We look for the biaxial strain in the (0001) plane that brings the in-plane stress of Al4In4Sb3AsP4 (R3m) to 0.621 GPa, within 0.100 GPa, using PET-MAD-S 1.6 calculations in UPET. Each candidate setting must come from this list: -1, -0.5, +0.5 and +1 %.

A first calculation at -1 % yields -1.322 GPa. The value so far is too low. Since more stretching needs more tensile stress, the next run moves to -0.5 %, which gives -0.664 GPa. A straight line through the last two runs reaches the target at about +0.48 %. The nearest available setting is +0.5 %, and it gives 0.599 GPa. The value falls inside the tolerance around the target, which ends the search after three runs.